One of 10 crystals of space group P-31m is wanted with a density of 4.33 g/cm³, within 0.50 g/cm³. Candidates are calculated one at a time with PBEsol, using the unnamed plane-wave code. For every candidate, the mean atomic mass is known in advance and given in the following table.

```
candidate  mean atomic mass (u)
Mn2ZnO6                      30
W2N                         127
SrTa2O6                      61
CaIr2O6                      58
CaRh2O6                      38
MgSn2Br6                     82
W2C                         127
CaCo2O6                      28
Mo2N                         69
Cr2N                         39
```

In earlier calculations on crystals of space group P-31m, a higher mean atomic mass has mostly been accompanied by a higher density, which gives the search a sensible direction.

The calculation begins with Mo2N and returns 9.52 g/cm³. Being too high, the result points towards a lower mean atomic mass, so Mn2ZnO6 is tried next. Its mean atomic mass is 30 u, and it yields 5.27 g/cm³. The value lies above the target. A lower mean atomic mass is needed, and CaCo2O6, with 28 u, gives 4.22 g/cm³. With that, the target of 4.33 g/cm³ is met within the tolerance, and the search has found its crystal after three runs.